To find which of 16 point defects in crystals that contain silicon has a maximum gap near the Fermi level of 3.302 eV within 0.100 eV, I calculated the maximum gap near the Fermi level for one candidate at a time with PBEsol in VASP.

The distance to the site's neighbours of every candidate is available from previous calculations, listed below.

| candidate | crystal structure | defect | mean distance to neighbours (Å) |
|---|---|---|---|
| ZrSiO4 | I4_1/amd | Sb-doped, cell of 48 atoms | 2.24 |
| CaSiO3 | P-1 | Ga-doped, cell of 30 atoms | 1.82 |
| ScTaSi2O8 | I-4m2 | In-doped, cell of 36 atoms | 1.95 |
| Si6GeC5 | R3 | N-doped, cell of 48 atoms | 1.93 |
| Si2N2O | Cmc2_1 | P-doped, cell of 30 atoms | 2.19 |
| NaGaSi2O6 | C2/c | Ge-doped, cell of 40 atoms | 2.08 |
| Si2GeSnO8 | Cmmm | Bi-doped, cell of 48 atoms | 2.14 |
| SiGeSn2O8 | I-4 | 6.25% Cl | 2.39 |
| Si3GeO8 | Pmmm | Ga-doped, cell of 48 atoms | 1.93 |
| Zn4SiSnO8 | I-4 | In-doped, cell of 28 atoms | 2.13 |
| SiGe5N8 | F-43m | Ga-doped, cell of 28 atoms | 1.92 |
| Si4SnC5 | I-4 | P-doped, cell of 40 atoms | 2.20 |
| Mg2SiSnN4 | I-4 | Ge-doped, cell of 32 atoms | 1.88 |
| Cu2HgSiS4 | Pmn2_1 | In-doped, cell of 32 atoms | 2.63 |
| SiO2 | I-42d | H-doped, cell of 24 atoms | 1.77 |
| Ti2Si3C5 | R3m | 16.7% In | 2.20 |

Among point defects in crystals that contain silicon, a larger distance to the site's neighbours has mostly gone together with a smaller maximum gap near the Fermi level in earlier results, and we can use that to pick candidates.

1. I started with Ge-doped Mg2SiSnN4, which gives 2.308 eV.
2. To bring the value up, the next candidate needs a smaller distance to the site's neighbours. That is H-doped SiO2, with 1.77 Å, which gives 3.352 eV.

So this crystal is the one, found after two runs.